We have 8 crystals that contain niobium and want one with a longitudinal speed of sound of 5.615 km/s, allowing 0.080 km/s. Calculations with PBEsol in VASP are made for one candidate at a time. We start from values of volume per atom that were already calculated for every candidate:

\begin{tabular}{lr}
\hline
candidate & volume per atom (Å³) \\
\hline
NbBiO4 (Cmmm) & 14.01 \\
Ba2NbO4 (I4/mmm) & 15.69 \\
Nb4Co4Si3Ge (P-43m) & 14.55 \\
Ta3NbP4 (C2) & 15.49 \\
TaNb2CN2 (P-6m2) & 10.84 \\
NbWC (P3m1) & 13.01 \\
TaNbSb2 (Imm2) & 20.68 \\
TiTaNbC3 (I4mm) & 10.67 \\
\hline
\end{tabular}

We let earlier results for crystals that contain niobium guide the choice. In those, a larger volume per atom mostly came with a lower longitudinal speed of sound.

The search opens with TaNbSb2. Its longitudinal speed of sound is 4.684 km/s. The result is below the target. We therefore try Ta3NbP4, with a smaller volume per atom of 15.49 Å³, and obtain 6.134 km/s. This is too high, so we turn to a crystal with a larger volume per atom: Ba2NbO4, whose volume per atom is 15.69 Å³. It gives 5.483 km/s. The search stops here without finding the crystal. The rule we followed, together with what we have computed, points to a volume per atom between 15.49 Å³ and 15.69 Å³, but no candidate left to try has a value there. Of the crystals examined, Ba2NbO4 came nearest, with 5.483 km/s.